This search looks for the biaxial strain in the (0001) plane at which the in-plane stress of WS2 (P6_3/mmc) equals 4.7 GPa, with a tolerance of 0.5 GPa. The calculations are done with GFN1-xTB in tblite. Results can be obtained at -2, -1, +1 and +2 %, but not at intermediate settings.

Starting at -1 %, the calculation returns -2.5 GPa.

It is established that more stretching needs more tensile stress. With the value so far too low, the search continues at +1 %. The result is 2.3 GPa.

The last two runs, joined by a straight line, meet the target near +2.0 %. Of the available settings, +2 % is closest. It gives 4.5 GPa.

The target was 4.7 GPa. This result is within the tolerance, so no further run is needed.